We want the biaxial strain in the (0001) plane at which SiGePb2N4 (P3m1) has a density of 7.25 g/cm³. A deviation of up to 0.02 g/cm³ is acceptable. The calculations use PBE+D3(BJ) in the unnamed code. Runs are available only at -1, 0, +1 and +2 %.

The starting point is -1 %. There the value is 7.65 g/cm³. At this point the value is too high. A known fact helps here: stretching a crystal usually lowers its density. It points the search toward +1 %. The value for +1 % is 7.39 g/cm³. The last two runs define a straight line. That line hits the target at roughly +2.1 %. The run at +2 %, the nearest setting, gives 7.26 g/cm³. That result is close enough to the target of 7.25 g/cm³. The search stops here.